This memo reports a search for the pressure at which TaNbN2 (Pmmn) has a lattice parameter c of 6.3695 Å, to within 0.0040 Å. All runs use PET-MAD-S 1.6 in UPET 0.3.1. Only the following settings can be checked: 0, 2.5, 5 and 10 GPa.

At 0 GPa, the starting point, the result is 6.3891 Å.

The value so far is too high. Since pressure usually shortens the lattice parameters, the next run moves to 2.5 GPa, which gives 6.3691 Å.

The result meets the target (6.3695 Å) within tolerance. Search complete.

For reference, interpolation gives about 2.45 GPa as the setting for exactly 6.3695 Å.